For Na3Sb (P6_3/mmc), we look for the strain along [1-100] under uniaxial stress that gives a minimum direct gap of 0.423 eV (within 0.006 eV). Calculations with PBEsol in FLEUR MaX-R8.1 will tell us. Runs are possible at 0, +1, +2 and +3 %, and at no other setting.

The first run is at 0 %. It gives 0.441 eV. The first run sat at the edge of the available settings. Its result was too high, so every remaining candidate lies on one side. We try +1 % and get 0.413 eV. Neither 0 % nor +1 % works. They are neighbouring settings, and the target of 0.423 eV lies between their results, but outside the tolerance of each. The best we can offer is +1 %, with 0.413 eV. A straight line between the two points crosses the target at about +0.6 %.